The question is at which thickness of a film with (10-10) faces the ionisation energy of CdTe (wurtzite) reaches 5.58 eV, within 0.01 eV. I answered it with LDA calculations in GPAW 26.7.0. These values rest on structures relaxed with PBE. The setup allows runs at 4, 8.1, 12.1 and 16.2 Å and at no other settings.

I started at 4 Å, which gives 5.64 eV.
With the first run at the limit of the range giving a value that was too high, every remaining setting lies on one side of it. Next in line was 12.1 Å, which gave 5.54 eV.
The results at 4 Å and 12.1 Å bracket the target. At 8.1 Å, between them, the value is 5.58 eV.
This lies within the tolerance of the target, which ends the search.